Calculations with PET-OMat-S in UPET 0.3.1 were used to find at which strain along [001] under uniaxial stress the volume per atom of Co7Rh (C2/m) came to 11.34 Å³, within 0.01 Å³. The calculations could be set up only at the following settings: -2, -1, 0, +1 and +2 %.

The first run, at 0 %, gave 11.40 Å³. The value so far was too high. Since stretching a crystal usually gives it more volume, the next run used −2 %, which gave 11.30 Å³.

From the last two runs, a linear estimate placed the target near −1.2 %. The closest setting that could be used was −1 %, where the value was 11.35 Å³. That value was close enough to 11.34 Å³, and the search stopped there, having taken three runs.